In this exercise I search 13 crystals of space group R3m for a density of states near the Fermi level of 0.52 states/eV per atom, within 0.04 states/eV per atom, calculating one candidate at a time with optB88-vdW in VASP.

The table below lists the volume per atom of each candidate, taken from earlier calculations.

```
candidate  volume per atom (Å³)
AlCuTe2                    28.2
Cu2PtRh                    13.6
ZnRuAs2                    22.0
InCuTe2                    31.0
TaS2                       19.8
ZnTlAsSe                   27.9
In2GeTe4                   31.0
Cu2PtIr                    13.8
Ga2AsN                     17.4
CoCu2Pt                    12.9
Sc2GeTe4                   30.0
NiCu2Pt                    12.9
ZnPtAs2                    22.6
```

I choose the candidates using a trend from earlier results: among crystals of space group R3m, the density of states near the Fermi level is mostly lower where the volume per atom is larger. I begin the search with Cu2PtRh and obtain 1.12 states/eV per atom. Since the value is too high, I move to ZnPtAs2, whose volume per atom is larger at 22.6 Å³. The result is 0.54 states/eV per atom. This is the crystal I was after, which ends the search.